My goal was a volume per atom of 11.19 Å³ for TaCo6Mo (P-6m2), within 0.02 Å³, by adjusting the biaxial strain in the (0001) plane. I did the calculations in the unnamed code at the PBEsol level. Any run I do has to be at one of -2.25, -1.5, -0.75 and 0 %, as no other settings are possible.

Starting at -2.25 %, I got a value of 10.95 Å³. The last result was too low, and since stretching a crystal usually gives it more volume, -1.5 % was the sensible next setting. That run gave 11.06 Å³. From a linear estimate based on the last two results, the target should lie near -0.61 %. I ran the closest available setting, -0.75 %, and got 11.18 Å³. This is close enough to 11.19 Å³, and the search ended with that run.

Listed in the order I made them, these are all the runs mentioned above.

\begin{tabular}{lr}
\hline
strain (\%) & volume per atom (Å³) \\
\hline
-2.25 & 10.95 \\
-1.5 & 11.06 \\
-0.75 & 11.18 \\
\hline
\end{tabular}